**Identification of a crystal with a given change in volume per atom among bismuth-doped crystals**

The question considered here is which of 10 bismuth-doped crystals has a change in volume per atom of 2.14 %, within 0.10 %. The change in volume per atom is calculated for one candidate at a time with PBEsol in the unnamed code.

Previous calculations have established the distance to the site's neighbours of all candidates. The values are collected in the table that follows.

```
candidate   crystal structure                      defect  mean distance to neighbours (Å)
In2SnTe                 I-42d  Bi-doped, cell of 32 atoms                           2.9169
Al2AsP                     Pm  Bi-doped, cell of 48 atoms                           2.6326
Mg2Ge            antifluorite  Bi-doped, cell of 48 atoms                           2.9040
TaNbN                    P3m1  Bi-doped, cell of 27 atoms                           2.5592
Ag2SO3                 P2_1/c  Bi-doped, cell of 48 atoms                           2.0767
Ga4SnSb2Se              I-42m  Bi-doped, cell of 40 atoms                           2.7073
BaRuO3                   R-3m  Bi-doped, cell of 30 atoms                           2.3331
Ga2Se3                     Cc  Bi-doped, cell of 50 atoms                           2.7036
MgGeN2                 Pna2_1  Bi-doped, cell of 32 atoms                           2.1977
SiO2                     C2/c  Bi-doped, cell of 24 atoms                           2.1079
```

Among bismuth-doped crystals, a larger distance to the site's neighbours has generally gone together with a smaller change in volume per atom in earlier results, and the search makes use of this.

Bi-doped Ga2Se3 is calculated first and gives 0.99 %. This is too low, so a crystal with a smaller distance to the site's neighbours is taken next: Bi-doped TaNbN, whose distance to the site's neighbours is 2.5592 Å. It gives 2.14 %. This crystal therefore meets the requirement, and the search ends.